Searching crystals that contain oxygen for a chosen density

Here the question is which of 13 crystals that contain oxygen reaches a density of 5.8 g/cm³, within 0.2 g/cm³. We answer it by calculating one candidate after another with PBE in VASP. The table below lists the mean atomic mass of each candidate, which is already known.

```
candidate           mean atomic mass (u)
InO5 (P6/mmm)                      32.47
IrO (CsCl type)                   104.11
Be3Se2O (P6_3/mmc)                 33.50
Ba3O (Cu3Au type)                 107.00
SrHf2O5 (Amm2)                     65.57
La2O3 (P2_1/c)                     65.16
LuCd3O2 (P6/mmm)                   90.70
Be2CdO3 (C2/m)                     29.74
Mg2O5 (F-43m)                      18.37
La2TaO2 (P-3m1)                    98.15
CuO (Pmma)                         39.77
Be2H3O (P-3m1)                      6.17
SiO2 (R-3m)                        20.03
```

The choice follows a trend from earlier results for crystals that contain oxygen: those with a higher mean atomic mass mostly have a higher density.

The first candidate is SiO2, and its density is 3.1 g/cm³. Too low, so we pick a crystal with a higher mean atomic mass. The choice is CuO, at 39.77 u, which gives 5.9 g/cm³. This meets the target of 5.8 g/cm³, so this crystal is the one sought.